The aim here is to find at which biaxial strain in the (11-20) plane the volume per atom of PtRu (WC type) comes to 14.70 Å³, within 0.04 Å³. I answer this with optB88-vdW calculations in CP2K 2026.2. Calculations can be carried out only at the following settings: -3, -1.5, 0, +1.5 and +3 %.

I started the search at 0 %, which gave 14.90 Å³. It is known that stretching a crystal usually gives it more volume. As my value so far was too high, I moved to −3 %, where the calculation gave 14.61 Å³. The last two runs, joined by a straight line, point to about −2.1 %. At −1.5 %, the closest available setting, I obtained 14.71 Å³. The result agrees with the target within the tolerance, and the search was complete after three runs.